For MgSnO2 (P4mm), the pressure is varied until the lattice parameter c comes to 4.329 Å within 0.020 Å, with each run calculated by PET-OMat-S+D3(BJ) in UPET 0.3.1. The available settings are 0, 1, 2 and 4 GPa, and runs at settings in between are not possible.

Starting at 0 GPa, the calculation gives 4.468 Å.

The value so far is too high. Because pressure usually shortens the lattice parameters, the next run uses 1 GPa, which gives 4.343 Å.

The search is complete after two runs, since the value meets the tolerance.